## Finding a wanted minimum direct gap among crystals that contain niobium

The aim is to find which of 12 crystals that contain niobium has a minimum direct gap of 2.4 eV, within 0.1 eV. The minimum direct gap is calculated with PBEsol in Elk, one candidate at a time. The crystal structures were relaxed beforehand with a different method, r2SCAN. The table lists each candidate together with its mean atomic mass, which is already known.

```
candidate                  mean atomic mass (u)
Rb2TaNbO6 (Fm-3m)                            54
Rb2NbSbO6 (Fm-3m)                            48
NbRuSb (half-Heusler)                       105
NbRuP (half-Heusler)                         75
NbRuAs (half-Heusler)                        90
NaNbO3 (cubic perovskite)                    33
AgNbO3 (cubic perovskite)                    50
Rb2NbBiO6 (Fm-3m)                            57
LiNbO3 (cubic perovskite)                    30
LiNbO2 (P6_3/mmc)                            33
NbRuBi (half-Heusler)                       134
Rb2NbVO6 (Fm-3m)                             41
```

Among crystals that contain niobium, a higher mean atomic mass has mostly gone with a smaller minimum direct gap in earlier results, and the search makes use of this.

1. The calculation for Rb2NbBiO6, the first candidate, gives 0.2 eV.
2. Since the result is below the target, a crystal with a lower mean atomic mass is chosen next. This is LiNbO3, whose mean atomic mass is 30 u, and its result is 2.5 eV.

This is close enough to the target of 2.4 eV, and the search among the crystals ends here.